We look for a crystal among 10 crystals that contain boron whose formation energy is -0.37 eV/atom, to within 0.03 eV/atom. Candidates are calculated one by one with PBE in VASP 6.6.1.

We already have the volume per atom of every candidate from earlier calculations. These values are:

| candidate | volume per atom (Å³) |
|---|---|
| Pr3Fe8B6 (Fmmm) | 12.05 |
| ErCr3B3C (Cmcm) | 10.01 |
| PdB3P3 (Amm2) | 16.35 |
| InBBi2 (R3m) | 28.01 |
| LaCoNi2B (Imma) | 14.37 |
| Dy2Ni3B6 (Cmmm) | 10.53 |
| Ag3BS3 (R-3c) | 20.85 |
| YScBN3 (Pm) | 13.05 |
| AlB3Sb2P2 (Amm2) | 17.06 |
| Mn5Pd15B (P4mm) | 14.95 |

The choice is guided by what earlier results show for crystals that contain boron: where the volume per atom is larger, the formation energy is mostly higher as well.

We start with Dy2Ni3B6. Its formation energy is -0.57 eV/atom.

The value lies below the target. The next candidate, YScBN3, has a larger volume per atom of 13.05 Å³ and yields -1.00 eV/atom.

The rule of thumb fails for YScBN3, whose result lies further from the target. So the volume per atom is not the only thing that counts. We continue the search. Since the value falls short of the target, AlB3Sb2P2 was taken next because of its larger volume per atom of 17.06 Å³. The result is 0.18 eV/atom.

From a linear estimate based on the last two results, the target should lie at a volume per atom of roughly 15.19 Å³. We take Mn5Pd15B, whose volume per atom of 14.95 Å³ is nearest, and get -0.23 eV/atom.

A straight line through the two latest results meets the target at a volume per atom of about 14.23 Å³, so the next candidate is LaCoNi2B, at 14.37 Å³. It yields -0.37 eV/atom.

The search therefore ends with this crystal.